# Selection by density of states near the Fermi level among crystals that contain nitrogen

The density of states near the Fermi level of 10 crystals that contain nitrogen is calculated one candidate at a time, with PBE in SIESTA, until one comes within 0.02 states/eV per atom of 0.40 states/eV per atom.

Values of volume per atom from earlier calculations are available for all candidates and are given below.

| candidate | structure | volume per atom (Å³) |
|---|---|---|
| Sr2N | R-3m | 28.99 |
| Zr2CN | P-3m1 | 12.69 |
| HfTiN2 | R3m | 13.51 |
| CdSnN2 | R3m | 16.66 |
| HfTiNbN3 | P3m1 | 10.82 |
| VRuN2 | P-6m2 | 9.40 |
| WN | wurtzite | 11.93 |
| Hf2TiWN4 | P2/m | 10.90 |
| AlGa3As2N2 | Cm | 17.55 |
| Mg3GaN | Pm-3m | 16.24 |

The choice was guided by a trend found in earlier results for crystals that contain nitrogen: where the volume per atom is larger, the density of states near the Fermi level is mostly lower.

The search begins with Hf2TiWN4, which gives 0.34 states/eV per atom.

Since the result is too low, VRuN2 is chosen next for its smaller volume per atom of 9.40 Å³. Its calculated value is 0.76 states/eV per atom.

By a straight line through the last two points, the target corresponds to a volume per atom of about 10.69 Å³. HfTiNbN3, with 10.82 Å³, is the closest of the remaining crystals and gives 0.39 states/eV per atom.

This crystal is therefore the one sought.